One at a time, candidates from 14 crystals that contain oxygen are calculated with mBJ in VASP until one shows a band gap of 5.45 eV, within 0.10 eV. Before these calculations, the structures were relaxed with PBE. The candidates and their known mean atomic masses are as follows.

| candidate | mean atomic mass (u) |
|---|---|
| SrZrO3 (cubic perovskite) | 45.37 |
| ZrO2 (P2_1/c) | 41.07 |
| Ti2SnPb3O9 (P-3m1) | 65.34 |
| HfSnO4 (P2/c) | 60.20 |
| MgBeO2 (P3m1) | 16.33 |
| Mg2SiSnO6 (Cm) | 29.14 |
| TaNbO5 (P2_1/m) | 50.55 |
| Sr4Sb2O (I4/mmm) | 87.14 |
| MgSiO3 (Ibam) | 20.08 |
| ZrHf3O8 (Cmmm) | 62.89 |
| Ta2O5 (Cmmm) | 63.13 |
| Sr2In2O5 (Ima2) | 53.88 |
| Ba2TiSnO6 (Fm-3m) | 53.72 |
| NaGaO2 (Pna2_1) | 31.18 |

Since earlier results for crystals that contain oxygen mostly pair a higher mean atomic mass with a smaller band gap, the candidates are chosen accordingly. MgBeO2 is taken first, with a result of 5.93 eV. To bring the value down, a crystal with a higher mean atomic mass is needed. MgSiO3, with 20.08 u, gives 7.20 eV. The result for MgSiO3 moved away from the target, against the rule of thumb, so the mean atomic mass is not all that counts. The search goes on. Since the value is too high, ZrO2 is chosen next for its higher mean atomic mass of 41.07 u. It yields 4.61 eV. A straight line through the last two results suggests a mean atomic mass near 34.26 u. NaGaO2, at 31.18 u, is the nearest remaining candidate and yields 5.47 eV. The result agrees with 5.45 eV within the tolerance, which identifies this crystal as the one sought.